Matching a required formation energy within a set of crystals that contain lead

This entry documents a search among 15 crystals that contain lead for a formation energy of -1.340 eV/atom (tolerance 0.100 eV/atom), evaluating candidates individually with PBE in VASP 6.6.1.

Listed below is the mean atomic mass of each candidate, which is known beforehand.

```
candidate,mean atomic mass (u)
CdPbTe2 (C2/m),143.70
CaZr2PbO6 (Pmm2),52.57
SrRu2PbO6 (P4mm),59.30
Zn5PbSe3S3 (P3m1),72.27
SiPb2N2Cl2 (C2/m),77.34
CsPbCl3 (I4/mcm),89.29
Ir6GePb (P-6m2),179.14
ZrHf4Pb5O15 (Cmm2),83.25
SrTa2PbO6 (P4/mmm),75.27
HfTi2PbS6 (P4/mmm),67.38
SnPb2TeS2 (I4mm),120.80
Ge3Sn4Pb3 (Imm2),131.43
ZnPb3Se3S (R3m),119.49
Mn2Sn2Pb (Cmce),110.90
SrCu2PbSe4 (Ama2),92.22
```

Earlier results for crystals that contain lead show that those with a higher mean atomic mass mostly have a higher formation energy. This guides the choice of the next candidate. Zn5PbSe3S3 is taken first. Its formation energy comes out as -0.644 eV/atom. To bring the result down, a crystal with a lower mean atomic mass is chosen, namely CaZr2PbO6 at 52.57 u, and it yields -2.860 eV/atom. A linear estimate from the last two results places the target near a mean atomic mass of 66.08 u. The closest remaining candidate is HfTi2PbS6, at 67.38 u, which yields -0.723 eV/atom. A straight line through the last two results puts the target at a mean atomic mass of about 63.10 u. Of the remaining candidates, SrRu2PbO6 comes nearest (59.30 u) and gives -1.357 eV/atom. This value lies within the tolerance, which identifies the crystal sought. The search stops after four runs.